# Adjusting the share of Bi replaced by As to reach a wanted lattice parameter c in BaMg2Bi2 (P-3m1)

Exercise: find the share of Bi replaced by As for which the lattice parameter c of BaMg2Bi2 (P-3m1) equals 7.76 Å to within 0.03 Å. We use PET-OMAD-S, as implemented in UPET 0.3.1. The allowed settings are 0, 25, 50, 75 and 100 %, and no others.

Start with a run at 0 %. This gives 8.18 Å.

The first setting lies at the end of the range. Its value is too high. So the search continues on the one side that is left, with 25 %. This gives 8.07 Å.

We draw a straight line through the last two results. It meets the target near 95 %. We run at 100 %, the closest setting, and get 7.67 Å.

From the last two points, a straight line predicts the target at roughly 83 %. We choose 75 %, which is closest. The result is 7.82 Å.

The results for 75 % and 100 % lie on either side of 7.76 Å. These two settings are neighbours. Neither is within the tolerance. We therefore keep 75 %, whose result is 7.82 Å. The target would be reached at about 85 % on a straight line between them.